Calculations with PET-OMat-S+D3(BJ) in UPET 0.3.1 are carried out at several values of the biaxial strain in the (0001) plane until the strain normal to the plane of Sb2Te2Se (R-3m) lies within 0.300 % of 1.273 %. The settings open to calculation are restricted to -1.6, -0.8, +0.8 and +1.6 %.

Starting at -0.8 %, one obtains 0.786 %. Given that a crystal that is stretched in a plane usually gets thinner across it, a value that is too low points towards -1.6 %. The run at that setting gives 1.436 %. This falls within the tolerance of the target, so the search ends. Exactly 1.273 % would correspond, on interpolation between the runs, to about -1.399 %.